Calculations with PBEsol in the unnamed code seek the biaxial strain in the (11-20) plane at which the volume per atom of AlAgO2 (P6_3/mmc) equals 11.033 Å³, within 0.020 Å³. The possible settings are -1.5, -0.75, 0, +0.75 and +1.5 %. Values between them were not calculated.

At 0 %, the first result is 10.957 Å³. So far the value was too low. The search moved to +0.75 % because stretching a crystal usually gives it more volume. This run gave 11.079 Å³. Between the neighbouring settings 0 % and +0.75 %, the result crosses the target of 11.033 Å³. Both results remain outside the tolerance. Of the two, +0.75 % comes closest, with 11.079 Å³. By a straight line, the target would be reached at about +0.47 %.